At which biaxial strain in the (001) plane does the minimum direct gap of Ba2YInSe5 (Cmc2_1) come to 1.11 eV, within 0.02 eV? Calculations with optB88-vdW in CP2K 2026.2 are used to answer this. The calculations use geometries relaxed earlier with r2SCAN. Results can be obtained for 0, +1.5, +3 and +4.5 %, and for no setting in between or beyond.

At 0 %, the first calculation gives 1.17 eV.

The first run used the setting at one end of the range. Its value was too high. Only settings on one side are left, so +1.5 % is next. It gives 1.10 eV. This meets the target within the tolerance. The search ends after two runs.